On the biaxial strain in the (001) plane required for a given in-plane stress of Mg2C3 (Pnnm)

The question considered here is which biaxial strain in the (001) plane gives Mg2C3 (Pnnm) an in-plane stress of 4.024 GPa, to within 0.400 GPa. It is answered with r2SCAN calculations carried out in VASP 6.6.1. The set of settings at which calculations were possible is limited to -2, -1, +1 and +2 %.

Calculated at -2 %, the value is -4.146 GPa. The value obtained so far is too low. Since more stretching needs more tensile stress, the next run uses +1 %, which gives 2.116 GPa. A straight line through the last two results reaches the target at about +1.9 %. The nearest available setting is +2 %, which gives 4.222 GPa. With this result inside the tolerance, the search is complete after three runs.

The runs described above are collected in the following table, in the order in which they were carried out.

```
strain (%)  in-plane stress (GPa)
-2                         -4.146
1                           2.116
2                           4.222
```